The band gap of 12 crystals that contain silicon is to be calculated with revPBE in PySCF 2.15.1, one candidate at a time, until one meets 1.747 eV within 0.200 eV. The crystal structures used here had been relaxed beforehand with a different method, PBEsol.

The following table collects the mean atomic mass, which is known in advance for all candidates.

| candidate | structure | mean atomic mass (u) |
|---|---|---|
| GeSiC2 | P-4m2 | 31.18 |
| W2MoSi6 | Fmmm | 70.24 |
| SiGe | P-6m2 | 50.36 |
| OsSi | P2_13 | 109.16 |
| TiSiC2 | P-4m2 | 24.99 |
| W2MoSi6 | C222 | 70.24 |
| TaSi2 | I4/mmm | 79.04 |
| Si5GeN8 | F-43m | 23.22 |
| Ta2Si | I4/mcm | 129.99 |
| MoSiGe | I4mm | 65.55 |
| SiO2 | P3_121 | 20.03 |
| SiO2 | I4_1/amd | 20.03 |

For crystals that contain silicon, earlier results indicate that the band gap is mostly smaller where the mean atomic mass is higher, and the search made use of this.

The first calculation, for TaSi2, yields 0.000 eV. With the result too low, the search moves to SiGe, whose mean atomic mass of 50.36 u is lower, and obtains 0.458 eV. To raise the result, we choose a crystal with a lower mean atomic mass, GeSiC2 at 31.18 u, which gives 1.624 eV. This crystal therefore meets the target of 1.747 eV, which completes the search after three runs.